This section describes a search among 14 point defects in crystals that contain antimony for a change in volume per atom of -0.96 % (tolerance 0.06 %). Candidates were calculated sequentially with PET-OMAD-S in UPET.

Each candidate's distance to the site's neighbours is already known from earlier calculations, and the values are tabulated as follows.

| candidate | crystal structure | defect | mean distance to neighbours (Å) |
|---|---|---|---|
| GaAlSb2 | Pmc2_1 | Ge-doped, cell of 32 atoms | 2.6706 |
| InSb | zinc blende | Sn-doped, cell of 32 atoms | 2.7785 |
| GaIn2SbAs2 | P3m1 | Mg-doped, cell of 24 atoms | 2.6250 |
| Al2In2SbAs3 | Pmm2 | Se-doped, cell of 32 atoms | 2.6643 |
| AlGa2Sb3 | P3m1 | Hg-doped, cell of 36 atoms | 2.7565 |
| Al3GaSb4 | P-4m2 | Ge-doped, cell of 32 atoms | 2.4642 |
| Sb | C2/m | 6.25% Sn, −1% biaxial strain in the (10-10) plane | 2.9392 |
| LiSb | P4/mmm | Au-doped, cell of 32 atoms | 3.0815 |
| Ga6SbAs5 | R3 | 20% Si | 2.3904 |
| GaInSbP | P3m1 | As-doped, +2% biaxial strain in the (0001) plane, cell of 36 atoms | 2.6644 |
| Ga5SbAs4 | R3m | Si-doped, cell of 30 atoms | 2.4137 |
| Y3Au3Sb4 | I-43d | 8.33% Hg | 2.9495 |
| Ga3Sb2As | P3m1 | Ge-doped, +3% biaxial strain in the (0001) plane, cell of 24 atoms | 2.4640 |
| AlGa2Sb2P | P3m1 | Zn-doped, cell of 24 atoms | 2.5669 |

Previous results for point defects in crystals that contain antimony show a general tendency for the change in volume per atom to be larger when the distance to the site's neighbours is larger, and candidates were chosen with this in mind.

Starting with Zn-doped AlGa2Sb2P, the calculated change in volume per atom is -0.78 %. Since the result is too high, a candidate with a smaller distance to the site's neighbours was selected, namely Ge-doped Ga3Sb2As (2.4640 Å), which gives -0.95 %. This crystal meets the requirement, and no further candidates were examined.